Goal: a minimum direct gap of 0.867 eV for HfWO5 (Pmn2_1), within 0.010 eV, by choice of pressure. The runs are done with PBE in VASP 6.6.1. The choice of settings is limited to 0, 4, 8 and 16 GPa.

Starting at 0 GPa gives 0.962 eV.

The first result, taken at an end of the range, was too high. This leaves only one direction open. Running with 4 GPa gives 0.919 eV.

From the last two runs, a linear estimate gives roughly 8.8 GPa. The nearest setting is 8 GPa, with a result of 0.885 eV.

The direction was right, the step too short. Going further to 16 GPa gives 0.837 eV.

The search ends without a setting inside the tolerance. The results for 8 GPa and 16 GPa, which are neighbours, enclose the target of 0.867 eV. Of these, 8 GPa comes closest with 0.885 eV. Drawing a straight line between them gives about 11.0 GPa for the target.